### A search among crystals of space group P3m1 for a prescribed mean nearest-neighbour distance

Calculations with r2SCAN in VASP are used to identify which of 11 crystals of space group P3m1 has a mean nearest-neighbour distance of 2.36 Å, within 0.02 Å. The candidates are treated one at a time. The known mean atomic masses of the candidates are listed in the table below.

| candidate | mean atomic mass (u) |
|---|---|
| Zn2SeS | 60.4 |
| SrAl2GaAs | 57.2 |
| Cd2HgSeS2 | 94.8 |
| MgSn2Pb3Se6 | 113.1 |
| Co7Ir3 | 98.9 |
| Ti2Cu3Ag | 65.7 |
| Sc3BN4 | 25.2 |
| ZrMo2CN2 | 53.9 |
| MgZn2TeSe2 | 73.4 |
| Mg2Cd4Se3S3 | 69.3 |
| ZnHg3Se2S2 | 111.2 |

Earlier results for crystals of space group P3m1 show that those with a higher mean atomic mass mostly have a larger mean nearest-neighbour distance. This guides the choice of candidates.

1. Starting with Mg2Cd4Se3S3, the calculation gives a mean nearest-neighbour distance of 2.54 Å.
2. The result lies above the target. Moving to a lower mean atomic mass, the next candidate is ZrMo2CN2, at 53.9 u, and it gives 2.17 Å.
3. A straight line through the last two results puts the target at a mean atomic mass of about 61.8 u. Of the remaining candidates, Zn2SeS comes nearest (60.4 u), and it gives 2.36 Å.

This crystal is therefore the one sought, and the search ends.